The aim is to identify which of 11 films that contain silicon has an ionisation energy of 3.9 eV, within 0.2 eV. The ionisation energy is calculated for one candidate at a time, using PBE in CP2K. Prior to these calculations, all structures were relaxed with PBEsol.

The following table gives the band gap of each candidate, taken from previous calculations.

\begin{tabular}{lrrr}
\hline
candidate & crystal structure & film & band gap (eV) \\
\hline
BaAlSiH(11-20) & P3m1 & 10.8 Å & 0.45 \\
Si3Ge2C(100) & Imm2 & 3.6 Å & 0.81 \\
HfSiC2(11-20) & R3m & 6.6 Å & 0.85 \\
Mg2Si(111) & antifluorite & 14.6 Å & 0.73 \\
SiSn(11-20) & P3m1 & 8.5 Å, H-capped & 1.35 \\
ZrSiC2(11-20) & P6\_3mc & 6.7 Å & 0.83 \\
SrCaAl4Si4(11-20) & – & 8 Å, Sr at the surface & 0.36 \\
Zn2SiO4(110) & I-42d & 7.5 Å & 2.37 \\
Al2SiO5(001) & Cmcm & 13.6 Å & 4.80 \\
Si3Ge(100) & C2/m & 6.3 Å, H-capped & 1.49 \\
SiGe2C(11-20) & P3m1 & 7.0 Å & 0.27 \\
\hline
\end{tabular}

Earlier results for films that contain silicon show that those with a larger band gap mostly have a higher ionisation energy. This relation is used to guide the choice of candidates. The first candidate is Si3Ge(100), whose ionisation energy comes out as 4.9 eV. As the result is too high, a candidate with a smaller band gap is taken next. For Mg2Si(111) (0.73 eV), the calculation gives 3.3 eV. On a linear estimate from the last two results, the target corresponds to a band gap of about 1.01 eV. The candidate nearest to this is HfSiC2(11-20), at 0.85 eV, and the calculation gives 3.8 eV. This crystal is therefore the one sought, and the search ends after three runs.